I looked for a crystal among 9 crystals of space group P3m1 whose band gap is 1.1 eV, allowing 0.1 eV either way, using WC in ABINIT on one candidate at a time. The crystal structures were relaxed beforehand with PBE, not with the method used here.

For each candidate the table gives the known mean atomic mass.

| candidate | mean atomic mass (u) |
|---|---|
| Al4B2Sb4AsP | 60.2 |
| AlInAs2 | 72.9 |
| Si4SnC5 | 29.1 |
| Ga3SbAs2 | 80.1 |
| CaTiSeO2 | 39.8 |
| CaTiSO2 | 30.4 |
| CaTiTeO2 | 49.5 |
| HfSiC2 | 57.6 |
| TiSiC2 | 25.0 |

In earlier results for crystals of space group P3m1, the mean atomic mass and the band gap mostly move in opposite directions, with a higher mean atomic mass usually meaning a smaller band gap. This guides my choice. I start with AlInAs2, which gives 0.3 eV. The result is too low. Next is CaTiSeO2, whose mean atomic mass is lower at 39.8 u, and it gives 0.6 eV. To bring the value up I go to a lower mean atomic mass: TiSiC2 at 25.0 u gives 1.1 eV. I stopped here, since this crystal fits the target of 1.1 eV.